This search looks among 10 crystals of three elements for a density of 7.09 g/cm³ within 0.30 g/cm³. Each candidate is calculated in turn with PBEsol in GPAW. The table gives the known mean atomic mass of every candidate.

```json
[
  {"candidate": "Fe3ReN (Pm-3m)", "mean atomic mass (u)": 73.55},
  {"candidate": "TiCrP (P-62m)", "mean atomic mass (u)": 43.61},
  {"candidate": "Ti2CN (P3m1)", "mean atomic mass (u)": 30.44},
  {"candidate": "CaZnSe2 (P3m1)", "mean atomic mass (u)": 65.85},
  {"candidate": "SrAgP (P6_3/mmc)", "mean atomic mass (u)": 75.49},
  {"candidate": "SnPb2Se3 (P-3m1)", "mean atomic mass (u)": 128.34},
  {"candidate": "CaLiSn (P6_3/mmc)", "mean atomic mass (u)": 55.24},
  {"candidate": "K5AuAs2 (P6_3/mmc)", "mean atomic mass (u)": 67.79},
  {"candidate": "TlCuSe2 (I-42d)", "mean atomic mass (u)": 106.47},
  {"candidate": "Au4AsF (P-43m)", "mean atomic mass (u)": 146.97}
]
```

Guiding the choice is a rule from earlier results for crystals of three elements: a higher mean atomic mass mostly comes with a higher density.

1. A first calculation on TiCrP yields 5.82 g/cm³.
2. The value lies below the target. A candidate with a higher mean atomic mass is needed. CaLiSn, at 55.24 u, gives 3.56 g/cm³.
3. The result for CaLiSn moved away from the target, against the rule of thumb, so mean atomic mass is not all that counts. The search goes on. Since the result is too low, TlCuSe2 is chosen next for its higher mean atomic mass of 106.47 u, and it gives 7.04 g/cm³.

Here the result is within the tolerance around the target 7.09 g/cm³, so this is the crystal sought.